# Density of Zn5CdTe5Se (P3m1) as a function of biaxial strain in the (11-20) plane

For Zn5CdTe5Se (P3m1), the biaxial strain in the (11-20) plane is sought at which the density equals 5.62 g/cm³ to within 0.01 g/cm³. Each run uses Stillinger-Weber in LAMMPS. Calculations are available only at 0, +0.8, +1.6 and +2.4 %.

The search begins at +1.6 %, with a result of 5.58 g/cm³. It is known that stretching a crystal usually lowers its density. With the value so far too low, the search moves to +0.8 %, which yields 5.62 g/cm³. The target value 5.62 g/cm³ is reached within the tolerance, which ends the search.